Matching a desired maximum zone-centre phonon frequency without LO shift within crystals of space group P-4m2 that contain selenium

Which of 9 crystals of space group P-4m2 that contain selenium has a maximum zone-centre phonon frequency without LO shift of 331.83 cm⁻¹, within 7.00 cm⁻¹? To answer this, the maximum zone-centre phonon frequency without LO shift is calculated candidate by candidate at the Stillinger-Weber level using LAMMPS. The bulk modulus of each candidate, known from earlier calculations, is listed below.

| candidate | bulk modulus (GPa) |
|---|---|
| Cd2TeSe | 47.40 |
| Hg4Te3Se | 44.39 |
| Cd6SeS5 | 59.71 |
| Hg2SeS | 59.32 |
| Zn3HgSe4 | 60.52 |
| Hg2TeSe | 46.44 |
| Hg6SeS5 | 65.27 |
| Zn2TeSe | 75.15 |
| Cd2SeS | 57.18 |

Among crystals of space group P-4m2 that contain selenium, previous calculations show that a higher bulk modulus generally accompanies a higher maximum zone-centre phonon frequency without LO shift. The selection is informed by this correlation.

Hg4Te3Se is calculated first and gives 201.51 cm⁻¹. The result is below the target, so Hg6SeS5, with a higher bulk modulus of 65.27 GPa, is calculated next and gives 347.12 cm⁻¹. Joining the two most recent results with a straight line indicates a bulk modulus of roughly 63.08 GPa. Zn3HgSe4, at 60.52 GPa, is the closest remaining choice and returns 328.62 cm⁻¹. As this matches the target within the tolerance, the crystal sought has been found and the search terminates.